At what biaxial strain in the (0001) plane does the mean nearest-neighbour distance of Ti3Ir3Si2Ge (P-6) equal 2.503 Å to within 0.002 Å? This is determined by PET-OMAD-S calculations in UPET. Calculations are available only at the following settings: -2, -1, 0 and +1 %.

Run 1: at 0 %, result 2.488 Å.

The setting +1 % is chosen next, since the value so far is too low and stretching a crystal usually moves its atoms apart. The calculation at +1 % gives 2.503 Å.

With this result the target of 2.503 Å is reached within the tolerance, and the search stops.